# Screening crystals of three elements by elastic constant C44

Find one of 14 crystals of three elements whose elastic constant C44 is 19.0 GPa, within 4.0 GPa. You compute the candidates one after another using PET-OMat-S in UPET. Earlier calculations give the volume per atom for every candidate. We collect these values in the following table.

\begin{tabular}{lr}
\hline
candidate & volume per atom (Å³) \\
\hline
Sn3PbSe4 (Pm-3m) & 28.409 \\
Pt2WMo5 (P-4m2) & 15.716 \\
CuPd2Sb (P3m1) & 17.419 \\
Ba3Sn2O7 (I4/mmm) & 16.095 \\
Mn6FeCu (Pm-3) & 11.154 \\
HfAlPd6 (P4/mmm) & 15.506 \\
Ti4Ir7Ge6 (Im-3m) & 15.474 \\
MnFe2Co (P4mm) & 11.383 \\
Fe9CoPt2 (P4/mmm) & 12.596 \\
LiAlGe (P4/nmm) & 18.415 \\
Ni3RuSi4 (R3) & 11.800 \\
Al2RhMo (P4/mmm) & 14.470 \\
La3AlB (Pm-3m) & 29.537 \\
Si14GeSn (P-42m) & 21.386 \\
\hline
\end{tabular}

Among crystals of three elements, those with a larger volume per atom mostly have a lower elastic constant C44 in earlier results, and this guides our choice.

You start with Mn6FeCu, which gives 68.3 GPa. The value is too high. Next is LiAlGe, whose volume per atom of 18.415 Å³ is larger, and the result is 18.1 GPa. That matches the target of 19.0 GPa, and the search ends after two runs.